# Ag (fcc): adjusting isotropic strain to reach a given shortest interatomic distance

Target: a shortest interatomic distance of 2.881 Å for Ag (fcc), to within 0.006 Å, by varying the isotropic strain. Calculations were done with PBEsol in the unnamed plane-wave code. Calculations can only be run at the following settings: -3, -2.5, -2, -1.5, -1, -0.5, 0, +0.5, +1, +1.5, +2, +2.5 and +3 %.

The run at -3 % comes out at 2.780 Å. The value so far is too low. Since stretching the lattice lengthens the bonds, the next run uses -1.5 %, which gives 2.823 Å. A straight line through the last two runs reaches the target at about +0.52 %. The nearest available setting is +0.5 %, which gives 2.881 Å. That is within the tolerance of the target, so the search stops here.